Which biaxial strain in the (001) plane gives the wanted mean nearest-neighbour distance for Al3Cu2Ir (Cmmm)

Target: a mean nearest-neighbour distance of 2.560 Å for Al3Cu2Ir (Cmmm), within 0.002 Å. The setting to vary is the biaxial strain in the (001) plane. All runs use LDA in SIESTA. Only 0, +1.2, +2.4 and +3.6 % can be used. Other settings are not available for runs.

The search starts at 0 %. The result is 2.529 Å. So far the result is too low. Since stretching a crystal usually moves its atoms apart, the search moves to +2.4 %. That run gives 2.547 Å.

A linear estimate from the last two runs points to about +4.1 %. The closest setting that can be used is +3.6 %. The result there is 2.560 Å. This lies within the tolerance. The search took three runs.